**Worked example: a target mean nearest-neighbour distance among crystals of space group I4/mmm**

Exercise: which of 11 crystals of space group I4/mmm has a mean nearest-neighbour distance of 2.516 Å, within 0.030 Å? The mean nearest-neighbour distance is calculated with PBE in VASP 6.6.1, one candidate at a time. The mean atomic mass of each candidate is already known:

```
candidate  mean atomic mass (u)
FeCo2                        58
Ca2RuO4                      35
PrAl2Ga2                     67
Cs2NaBiI6                   126
MnAu2                       150
ZrNb2N3                      53
Y2BiO2                       84
Mg2Zn                        38
CsZr2P2                      75
Sr3Ti2O7                     39
Co3Pd2Pt2                   111
```

Guide: in earlier results for crystals of space group I4/mmm, the mean nearest-neighbour distance is mostly larger where the mean atomic mass is higher.

Candidate 1 is Co3Pd2Pt2, which gives 2.584 Å. This is too high, so a crystal with a lower mean atomic mass comes next: Y2BiO2, with a mean atomic mass of 84 u. It gives 2.503 Å. Its value matches 2.516 Å within the tolerance, so this is the crystal looked for.